The question addressed was at what share of Bi replaced by Sb the lattice parameter a of Nb3Bi (Pm-3n) would be 5.2861 Å, with a tolerance of 0.0040 Å. It was answered by a series of PBEsol calculations in VASP 6.6.1. Only the settings 0, 25, 50, 75 and 100 % were accessible to the calculations.

The search began at 0 %, where the result was 5.3059 Å. Because the opening run sat at an extreme of the range and its result exceeded the target, the search continued from the one side left open. Setting 50 % was tried next and yielded 5.2704 Å. The last two results, joined by a straight line, pointed to roughly 28 %. Since 25 % was the nearest available setting, the run was made there, giving 5.2885 Å. The value was within the tolerance, so the search concluded after three runs.